Matching a set density of states near the Fermi level within a group of crystals that contain nickel

Calculations with PW91 in SIESTA 5.4.2 search 11 crystals that contain nickel for a density of states near the Fermi level of 0.96 states/eV per atom, within 0.04 states/eV per atom. One candidate is calculated at a time. Before the calculations, all structures were relaxed with PBE.

Each candidate's mean atomic mass is known beforehand, as listed below.

```
candidate,mean atomic mass (u)
Ni4Si3Ge (R3),48.96
MgZnFeNi (Pmm2),51.06
TiZnNiCu (P4mm),58.87
MnAlNiSn (F-43m),64.83
Fe2Co3Ni3 (P-4m2),58.07
MnFeNi2 (Pmmm),57.04
NiPdGe2 (Pmn2_1),77.59
NiRu (R-3m),79.88
Ni3Pt (Cu3Au type),92.79
Co4NiRh (Cm),66.22
Fe2Ni3Pd2Ru (Pmm2),75.21
```

For crystals that contain nickel, earlier results link a higher mean atomic mass with a higher density of states near the Fermi level in most cases. The choice of the next candidate followed this rule.

First, TiZnNiCu is tried. It gives a density of states near the Fermi level of 0.74 states/eV per atom.

This lies below the target. A higher mean atomic mass is needed. Co4NiRh has 66.22 u and gives 0.97 states/eV per atom.

This crystal is the one sought. The search needed two runs in total.